This section follows a search for the strain along [100] under uniaxial stress that gives Nb2WMo2 (I4/mmm) a mean nearest-neighbour distance of 2.763 Å, within 0.001 Å, the mean nearest-neighbour distance being calculated with PBE in VASP. It should be kept in mind that the available settings are restricted to -4.5, -3, -1.5 and 0 %, and no calculation can be performed between or beyond them.

Starting at 0 %, one obtains 2.769 Å. It is known that stretching a crystal usually moves its atoms apart. With the current value too high, this fixes the side on which the search must continue, and the run with -1.5 % returned 2.763 Å. At -1.5 % the value of 2.763 Å is close enough to 2.763 Å, and the search is complete after two runs.